The task is to find, among 14 crystals of space group Cm, one whose longitudinal speed of sound is 4.82 km/s within 0.10 km/s. Calculations use SevenNet-l3i5 in SevenNet, one crystal at a time.

For each candidate, the volume per atom from earlier calculations is as follows.

| candidate | volume per atom (Å³) |
|---|---|
| Cu2SnS3 | 20.648 |
| Al2Ga2GeO8 | 10.758 |
| CaZn4CdO6 | 13.995 |
| Ta3Nb4VN8 | 10.838 |
| MgCoCu2O4 | 11.959 |
| AlGa6As5P2 | 22.788 |
| AlGaIn4As5P | 27.050 |
| W2MoC3 | 10.562 |
| CoCu | 11.451 |
| Hf6CoNi3Si6 | 15.278 |
| AlIn5P6 | 25.510 |
| ZnSnO3 | 13.221 |
| Si7Ge3 | 21.335 |
| ZnCd2Hg3Te3Se3 | 32.327 |

The choice is guided by earlier results for crystals of space group Cm: where the volume per atom is larger, the longitudinal speed of sound is mostly lower.

1. The first candidate is W2MoC3. Its longitudinal speed of sound comes out at 6.89 km/s.
2. Too high, so next is AlGa6As5P2, with its larger volume per atom (22.788 Å³). It comes out at 4.86 km/s.

This is the crystal the search was for, and no further candidate is checked.